## Finding the strain along [001] under uniaxial stress at which Mn3Ge (Cu3Au type) has the wanted volume per atom

Using PET-OMat-S in UPET, we search for the strain along [001] under uniaxial stress that brings the volume per atom of Mn3Ge (Cu3Au type) to 12.25 Å³, accepting any result within 0.01 Å³. We can run the calculation at -3, -1.5, 0, +1.5 and +3 %, but not at settings between these values.

Our first calculation was done at 0 %. It gives 12.22 Å³. Our current value was too low. Physics helps here: stretching a crystal usually gives it more volume. That fixes the side of the next setting, +3 %, and the run there gave 12.29 Å³. A linear estimate from the two most recent runs gives about +1.3 %. The nearest available setting is +1.5 %, which yields 12.26 Å³. The value is within the tolerance, and we stopped the search at this point, after three runs in total.